# Screening crystals that contain carbon for a given minimum direct gap

The aim is to find, among 8 crystals that contain carbon, one with a minimum direct gap of 2.714 eV to within 0.200 eV. Each candidate is calculated in turn with HSEsol in VASP. The crystal structures had been relaxed with r2SCAN before these calculations. The following table gives the known mean atomic mass for all candidates.

| candidate | structure | mean atomic mass (u) |
|---|---|---|
| HfSnC2 | P-4m2 | 80.3 |
| HfSi2C3 | Cmc2_1 | 45.1 |
| SiC | P6_3mc | 20.0 |
| MgCN2 | R-3m | 16.1 |
| Al3Ga5C6 | Pm | 35.8 |
| GeC3O8 | C2 | 19.7 |
| ScAl3C3 | P6_3/mmc | 23.1 |
| TiSiC2 | P3m1 | 25.0 |

Earlier results for crystals that contain carbon show that those with a higher mean atomic mass mostly have a smaller minimum direct gap. This guides the choice of candidates.

1. We begin with ScAl3C3, which gives 2.265 eV.
2. The value is short of the target, so we pick GeC3O8, whose mean atomic mass is lower at 19.7 u. The calculation gives 6.442 eV.
3. Too high. The next choice is SiC, whose mean atomic mass of 20.0 u is higher, and its result is 4.343 eV.

Status: no match found. The rule guiding the search, together with the results so far, puts the required mean atomic mass between 20.0 u and 23.1 u. None of the candidates not yet computed lies there. Closest result: ScAl3C3, with 2.265 eV.